Which of 13 crystals that contain tin has a minimum direct gap of 1.85 eV, within 0.10 eV? The minimum direct gap is calculated with r2SCAN in GPAW, one candidate at a time. Earlier calculations provide the volume per atom of all candidates. They are listed here.

```
candidate                  volume per atom (Å³)
Si11Sn (C2)                               21.21
Si2GeSn (P-4m2)                           24.22
Si3GeSn2N8 (Pm)                           12.61
Cu2ZnSnS4 (Pmn2_1)                        19.86
GeSn3O8 (Immm)                            11.33
TiSnO3 (Amm2)                             12.74
Si2Sn (Imm2)                              24.58
Si5SnC6 (Cm)                              11.24
Si5GeSn2 (Pm)                             23.82
Si4Ge5Sn (I-4)                            22.66
CaSnB2O6 (R-3)                            11.01
GeSn3Se4 (R3m)                            27.00
CsSnI3 (cubic perovskite)                 48.68
```

Earlier data on crystals that contain tin show that the minimum direct gap is mostly smaller where the volume per atom is larger. This holds for crystals that contain tin and directs the search.

The first candidate is CaSnB2O6, with a minimum direct gap of 5.20 eV. The target lies below this value, so GeSn3Se4, at a larger volume per atom of 27.00 Å³, is calculated next: 0.21 eV. Linear estimation places the target at a volume per atom near 21.74 Å³. Among the candidates left, Si11Sn lies nearest, at 21.21 Å³, and its result is 0.84 eV. A linear estimate from the last two results gives a volume per atom of about 11.93 Å³. Of the remaining candidates, GeSn3O8 (11.33 Å³) is closest. It yields 1.85 eV. After four runs, GeSn3O8 gives 1.85 eV, which meets the target of 1.85 eV.